My aim in this section is to find the pressure at which HfTi2NbN4 (Pmm2) attains a volume per atom of 10.091 Å³, to within 0.010 Å³. The calculations were done with PBEsol, using SIESTA. Calculations are available only at the following settings: 0, 1.5, 3, 4.5 and 6 GPa.

The run at 0 GPa, with which I began, gives 10.248 Å³. The search has so far produced a value that is too high. As pressure lowers the volume per atom, the setting to try next is 3 GPa. Its result is 10.143 Å³.

A linear estimate from the last two results places the target near 4.5 GPa. I therefore ran at 4.5 GPa, the closest setting available, which gives 10.094 Å³. This meets the target of 10.091 Å³ within the tolerance, which concludes the search.